At what share of Se replaced by Te does the lattice parameter a of ZrSeS (single layer) come to 3.782 Å, within 0.002 Å? To answer this, we ran calculations with PET-OMat-S in UPET 0.3.1 at a sequence of settings. The set of settings we were able to run comprises 0, 25, 50 and 75 % and nothing else.

Our starting point was 25 %, where the calculation gave 3.755 Å. The result lay too low. To learn which way to move, we ran a second calculation at 0 %, giving 3.735 Å. A linear estimate from the latest two points places the target at roughly 59 %, and the run at the nearest setting, 50 %, returned 3.769 Å. Drawing a straight line through the two most recent results puts the target near 69 %. We therefore chose 75 %, which is as close as the settings allow, and found 3.783 Å. The result matches the target of 3.782 Å within the tolerance, and with four runs made the search was finished.